This memo tracks a search: for RhAgO2 (R-3m), what pressure brings the shortest interatomic distance to 2.060 Å within 0.002 Å? Each run uses PBE in the unnamed plane-wave code. We can run the calculations at -2, -1, 0, 3, 7, 15, 30, 50 and 100 GPa and at no other settings.

Our first run is at 100 GPa. It comes out at 1.910 Å. So far the result is too low. We know that pressure usually brings the atoms closer together, so that points to 30 GPa as the next setting. It gives 1.984 Å. The step helped but did not reach the target, so the next run goes further, to 7 GPa. It comes out at 2.034 Å. A linear estimate from the last two points puts the target near −5.0 GPa, so we run the closest setting, −2 GPa, and get 2.064 Å. From the last two runs, a linear estimate lands at about −0.8 GPa. The closest setting we can use is −1 GPa. Result: 2.060 Å. That result is within the tolerance, which wraps up the search after five runs.